The search is for a crystal among 13 crystals that contain phosphorus whose maximum zone-centre phonon frequency without LO shift is 205.7 cm⁻¹, within 8.0 cm⁻¹. Candidates are calculated one at a time with PET-OMat-S in UPET 0.3.1. Earlier calculations give the mean nearest-neighbour distance of each candidate, as listed below.

```
candidate	mean nearest-neighbour distance (Å)
ErP (rock salt)	2.807
Pd2Sb2PBr (P2_1)	2.566
GaIn4As3P2 (R3m)	2.582
Ba2TaPS6 (R-3)	2.596
Mn3Pd3AsP2 (P-6)	2.443
Al4In3As4P3 (R3m)	2.481
Li2GaPTe (P4/mmm)	2.567
InSbAsP (Pmm2)	2.672
Al5AsP3N (Imm2)	2.273
Zn3P2 (P4_2/nmc)	2.367
GaAlP2 (Pmc2_1)	2.381
LiLaGeP2 (Pmmm)	2.623
Sc2BiP (P6_3/mmc)	2.736
```

Previous results for crystals that contain phosphorus show mean nearest-neighbour distance and maximum zone-centre phonon frequency without LO shift mostly moving in opposite directions, those with a larger mean nearest-neighbour distance having a lower maximum zone-centre phonon frequency without LO shift. This guides the selection.

The calculation for the first candidate, GaIn4As3P2, yields 309.9 cm⁻¹. The result is too high. The next candidate therefore has a larger mean nearest-neighbour distance: ErP, at 2.807 Å, which gives 208.4 cm⁻¹. The value matches 205.7 cm⁻¹ within the tolerance, so this is the crystal sought.